## Searching films that contain aluminium for a target electron affinity

We want to find, among 10 films that contain aluminium, one with an electron affinity of 3.976 eV give or take 0.030 eV. Each candidate is calculated in turn using VASP with HSE06. Structure relaxation was done in an earlier step, using PBE. Here is the band gap for each candidate, as found in earlier calculations.

<table>
<tr><th>candidate</th><th>crystal structure</th><th>film</th><th>band gap (eV)</th></tr>
<tr><td>AlGa3O6(100)</td><td>–</td><td>12 Å, Al at the surface</td><td>4.09</td></tr>
<tr><td>Al3AsP2(11-20)</td><td>P3m1</td><td>7.9 Å</td><td>2.00</td></tr>
<tr><td>Al5AsP4(11-20)</td><td>R3m</td><td>7.8 Å</td><td>2.04</td></tr>
<tr><td>Al4Sb2AsP(11-20)</td><td>R3m</td><td>10.5 Å</td><td>1.16</td></tr>
<tr><td>Al2CO(100)</td><td>Ima2</td><td>7.9 Å</td><td>1.15</td></tr>
<tr><td>Al2PN(11-20)</td><td>R3m</td><td>8.7 Å</td><td>1.53</td></tr>
<tr><td>Al5AsP3N(100)</td><td>–</td><td>8 Å, N at the surface</td><td>2.05</td></tr>
<tr><td>AlInSbAs(11-20)</td><td>R3m</td><td>4.4 Å</td><td>2.14</td></tr>
<tr><td>Al2InAs2P(100)</td><td>Imm2</td><td>6.1 Å</td><td>1.05</td></tr>
<tr><td>AlN(10-10)</td><td>wurtzite</td><td>5.4 Å</td><td>3.70</td></tr>
</table>

In earlier results for films that contain aluminium, the electron affinity was mostly smaller where the band gap was larger. We use that to pick the next candidate. The first candidate is Al4Sb2AsP(11-20), and its electron affinity comes out at 4.250 eV. We need to come down, so we try Al2PN(11-20), whose band gap of 1.53 eV is larger. The calculation gives 3.969 eV. This is the crystal we were looking for, and the search ends here.